The aim is to find the pressure at which the lattice parameter c of Si5Ge (Pmma) reaches 5.45 Å, within 0.01 Å. This is determined by calculations with PBE in GPAW. No settings other than 0, 1.5, 3 and 4.5 GPa are accessible in the calculations.

At 4.5 GPa, the first calculation yielded 5.42 Å.

Because pressure usually shortens the lattice parameters, a result that is too low indicates on which side the next setting lies. 1.5 GPa was therefore run, giving 5.48 Å.

A straight line through the last two runs reaches the target at about 3.0 GPa. The nearest available setting, 3 GPa, gave 5.45 Å.

With this result inside the tolerance, the search was concluded after three runs.